## Finding the biaxial strain in the (0001) plane that gives In2AsP (R3m) the wanted strain normal to the plane

The question here is at which biaxial strain in the (0001) plane the strain normal to the plane of In2AsP (R3m) reaches 1.213 %, within 0.200 %. I answer it with calculations using GFN1-xTB in tblite. The calculations can be set up at -2.4, -1.2, +1.2 and +2.4 %, and at no other settings.

I start at -2.4 %, which gives 2.172 %.

The value so far is too high. Since a crystal that is stretched in a plane usually gets thinner across it, the next run moves to -1.2 %, which gives 1.076 %.

This meets the target of 1.213 % within the tolerance, which ends the search.

Interpolated between the runs, 1.213 % exactly corresponds to roughly -1.35 %.